For Ca2CoAg (P4/mmm), the biaxial strain in the (001) plane is varied until the strain normal to the plane equals −1.207 % within 0.200 %. All runs use PBEsol in VASP. Only the settings -2, -1, +1 and +2 % can be used for runs.

First, −1 % is tried, giving 1.221 %.
The value so far is too high. Since a crystal that is stretched in a plane usually gets thinner across it, +2 % was run next. It gave −2.500 %.
A straight line through the last two runs reaches the target at about +1.0 %. The nearest available setting, +1 %, gives −1.298 %.
At +1 % the result, −1.298 %, meets the target. The search stops here.